### Among films with (11-20) faces, a crystal with the right surface energy

Calculations with PET-OMat-S in UPET, one candidate at a time, are used to find which of 13 films with (11-20) faces has a surface energy of 0.218 J/m², allowing 0.040 J/m². What earlier calculations tell us about the mean nearest-neighbour distance of the candidates is summarised in this table.

| candidate | crystal structure | film | mean nearest-neighbour distance (Å) |
|---|---|---|---|
| MgZnO2(11-20) | R-3m | 6.1 Å | 2.0155 |
| LaAlO3(11-20) | R-3c | 5.4 Å | 1.9571 |
| RbLaO2(11-20) | R-3m | 7.5 Å | 2.4117 |
| MgBC(11-20) | P-6m2 | 8.5 Å | 1.8677 |
| AlGaInN3(11-20) | P3m1 | 9.9 Å | 1.9272 |
| Al3GaSb4(11-20) | R3m | 10.9 Å | 2.6820 |
| PbTe(11-20) | NiAs type | 13.5 Å | 3.1297 |
| Al2AsP(11-20) | R3m | 5.9 Å | 2.3794 |
| SiGe2C(11-20) | P3m1 | 8.8 Å | 2.0808 |
| Ga3AsP2(11-20) | P3m1 | 7.8 Å | 2.3780 |
| NbN(11-20) | WC type | 8.8 Å | 2.1583 |
| Y3Si2I(11-20) | P-3m1 | 6.2 Å | 2.8485 |
| InAgAu3(11-20) | P3m1 | 9.2 Å | 2.7890 |

In earlier calculations on films with (11-20) faces, a larger mean nearest-neighbour distance has mostly been accompanied by a lower surface energy, which gives the search a sensible direction.

The search starts with MgBC(11-20), which gives 1.361 J/m². Since the value is above the target, the search moves to a crystal with a larger mean nearest-neighbour distance, namely Al3GaSb4(11-20) (2.6820 Å), which gives 0.524 J/m². Drawing a straight line through the two latest results suggests a mean nearest-neighbour distance of roughly 2.9797 Å. The nearest remaining candidate is Y3Si2I(11-20), at 2.8485 Å, which yields 1.050 J/m². The result for Y3Si2I(11-20) moved away from the target, against the rule of thumb, so the mean nearest-neighbour distance is evidently not all that counts. The search goes on. Being too high, the result points towards a larger mean nearest-neighbour distance, so PbTe(11-20) is tried next. Its mean nearest-neighbour distance is 3.1297 Å, and it yields 0.234 J/m². That falls inside the tolerance, so this is the crystal the search set out to find.